Aim of this experiment: find, among 11 crystals that contain selenium, one with a Debye temperature of 182.6 K (tolerance 4.0 K). Method: PBEsol in GPAW 26.7.0, one candidate after the other. Previous calculations provide the volume per atom of all candidates, and we summarise them in the table that follows.

```
candidate    structure  volume per atom (Å³)
GaAgSe2          P-4m2                 24.46
Al2CuAuSe4         I-4                 22.65
NaMg2AlSe4       I-42m                 26.15
Li2Ga2Te3Se       Fmm2                 27.42
MgZn2Se3         I-4m2                 23.57
CdPbSe2           R-3m                 25.10
ZnSe         rock salt                 18.27
Ga4Si2SeS          I-4                 22.51
Pb4SeS3          Pm-3m                 26.37
CaAl2Se4           I-4                 25.28
ZnGaInSe4          I-4                 24.88
```

The choice is guided by earlier results for crystals that contain selenium. In those, crystals with a larger volume per atom mostly show a lower Debye temperature.

We start with ZnSe and obtain a Debye temperature of 311.4 K.

The result is above the target. We therefore choose a candidate with a larger volume per atom, namely CdPbSe2 (25.10 Å³), and obtain 202.2 K.

A straight line through the two latest points gives a volume per atom of about 26.33 Å³. The nearest candidate left is Pb4SeS3 (26.37 Å³), which gives 221.2 K.

Against expectation, the value for Pb4SeS3 moved away from the target. We keep in mind that the volume per atom is only a rough guide and carry on. Since we are above the target, we move to a larger volume per atom. Li2Ga2Te3Se, at 27.42 Å³, gives 185.1 K.

This crystal is therefore the one we were looking for, and the search ends after four runs.